Setting the strain normal to the plane of Cu3Au (Cu3Au type) through the biaxial strain in the (001) plane

Search over biaxial strain in the (001) plane for Cu3Au (Cu3Au type), target strain normal to the plane −2.3 % within 0.2 %, using PBE in VASP 6.6.1. The settings are limited to -1.6, -0.8, +0.8 and +1.6 %.

First run at −0.8 %: 1.1 %. So far the value is too high. It is known that a crystal that is stretched in a plane usually gets thinner across it, so the next run uses +1.6 % and gives −2.3 %. This is within tolerance, and the search ends after two runs.